At which thickness of a film with (110) faces does the mean nearest-neighbour distance of BAs (zinc blende) reach 2.0415 Å, within 0.0020 Å? We answer this with PBEsol calculations in VASP 6.6.1. The calculations can be run at 6.8, 11.8, 16.9 and 22 Å and at no other settings.

At 22 Å, the calculation gives 2.0540 Å. 16.9 Å is tried next and gives 2.0496 Å. It was the only direction left, because the first run used an extreme setting and its value was too high. The change was in the right direction but too small. A run at 11.8 Å yields 2.0422 Å. The search ends at 11.8 Å with 2.0422 Å, matching 2.0415 Å, after three runs.